Which of 9 crystals of space group Pm has a maximum zone-centre phonon frequency without LO shift of 876.65 cm⁻¹, within 20.00 cm⁻¹? The search answers this by calculating one candidate at a time with PET-OMat-S in UPET 0.3.1. The following table gives the mean nearest-neighbour distance of each candidate. The values come from earlier calculations.

```
candidate    mean nearest-neighbour distance (Å)
Co10NiPt5                                 2.5022
Ni3PdSiGe3                                2.3761
In2Hg3Pt3                                 2.7793
Ti3CoNi4Si4                               2.3584
Ag3Au3Sn2                                 2.9224
Ni5Pd2PtSi8                               2.3380
Ni3Pd3Si2Ge                               2.3698
ZrSi3Ge2C2                                2.0791
MnRhB2P2                                  2.0872
```

The choice of candidates is guided by earlier results. For crystals of space group Pm, those with a larger mean nearest-neighbour distance mostly have a lower maximum zone-centre phonon frequency without LO shift. The first candidate is MnRhB2P2. Its maximum zone-centre phonon frequency without LO shift comes out as 647.88 cm⁻¹. Too low a value calls for a smaller mean nearest-neighbour distance. The next candidate is ZrSi3Ge2C2, at 2.0791 Å. The result is 881.27 cm⁻¹. This value is close enough to the target. No further crystal is checked.